**Finding the pressure that gives MgAl2O4 (spinel) the wanted minimum direct gap**

Goal: the pressure that brings the minimum direct gap of MgAl2O4 (spinel) to 5.37 eV, within 0.01 eV. Each run is a calculation with PBEsol in FLEUR MaX-R8.1. Runs are possible only at the following settings: 0, 1.5, 3 and 4.5 GPa.

The run at 0 GPa comes out at 5.23 eV. Only one direction is open now. The first run used the setting at the edge of the range and fell short, so the next run uses 3 GPa. Its result is 5.37 eV. The result is within the tolerance, so no further runs are needed. The search took two runs in total.